At which biaxial strain in the (100) plane does the volume per atom of NiCuO2 (I4_122) come to 10.28 Å³, within 0.01 Å³? We answer this with r2SCAN calculations in the unnamed plane-wave code. Calculations are available only at 0, +1, +2 and +3 %.

Starting at +1 %, we obtain 10.22 Å³. It is known that stretching a crystal usually gives it more volume. As the result was too low, the search moved to +2 % and obtained 10.25 Å³.

From the last two runs, a linear estimate puts the target at about +3.0 %. The closest available setting is +3 %, which gives 10.28 Å³. This value falls within the tolerance, and no further runs are needed.

The runs described above are listed below in the order in which they were made.

\begin{tabular}{lr}
\hline
strain (\%) & volume per atom (Å³) \\
\hline
1 & 10.22 \\
2 & 10.25 \\
3 & 10.28 \\
\hline
\end{tabular}